Picking from crystals of three elements the crystal closest to a target mean nearest-neighbour distance

Which of these 11 crystals of three elements has a mean nearest-neighbour distance of 1.93 Å, within 0.03 Å? We find out by calculating one candidate after another with MS2 in VASP.

For each candidate we already have the mean atomic mass:

```
candidate,structure,mean atomic mass (u)
In2SbP,P-4m2,96
Li2HfN2,P-3m1,44
ScInN2,P4/mmm,47
ZrHfO4,P-4m2,56
AlMo2N3,R32,43
InAg6Sn,Fm-3m,110
ZrTi3O8,P-42m,30
Cd2TeSe,P3m1,108
BaFe2As2,I4/mmm,80
SrRuSe3,cubic perovskite,85
ZrTiSi4,F222,42
```

The choice is guided by earlier results for crystals of three elements, in which a higher mean atomic mass mostly meant a larger mean nearest-neighbour distance.

Starting with ScInN2, we get a mean nearest-neighbour distance of 2.29 Å.

Too high. So next a crystal with a lower mean atomic mass: ZrTi3O8, whose mean atomic mass is 30 u. It gives 1.92 Å.

That fits, so the search stops with this crystal after two runs.